**Determination of the biaxial strain in the (110) plane yielding a specified volume per atom for K2NaAlF6 (Fm-3m)**

The question is at which biaxial strain in the (110) plane the volume per atom of K2NaAlF6 (Fm-3m) comes to 14.26 Å³, within 0.03 Å³. It was answered by calculations with PET-OMat-S using UPET. Results can be obtained at 0, +1, +2 and +3 %, and at no other settings.

The search was begun at 0 %, where 14.07 Å³ was obtained. Because stretching a crystal usually gives it more volume, a value that is too low indicates on which side the next setting should lie. Accordingly, +1 % was tried, with a result of 14.26 Å³. This result is within the tolerance, so the search was concluded.